## Finding a crystal with a set refractive index among crystals of space group I-4

Among 11 crystals of space group I-4, we look for one with a refractive index of 2.33, to within 0.04. Calculations use r2SCAN in the unnamed code, one candidate per run.

The table below lists the band gap for each candidate, taken from earlier calculations.

```
candidate,band gap (eV)
MgCdSn2P4,1.3
MgCdSi2P4,1.7
LiH2N,3.9
YV2GaO8,2.3
Mg4BeSe5,3.5
In2CdTe4,1.4
Mg2SiGeN4,4.0
ZnBeGe2N4,2.9
MgCdGe2P4,1.8
MgGa2Se4,2.5
AlAg2BS4,2.6
```

The choice is guided by earlier results for crystals of space group I-4, where a larger band gap mostly went along with a lower refractive index.

For MgCdSn2P4, the first crystal calculated, the refractive index is 3.04. The last value is too high. A larger band gap points to ZnBeGe2N4, at 2.9 eV, which gives 2.30. The value is within the tolerance, so the search ends with this crystal after two runs.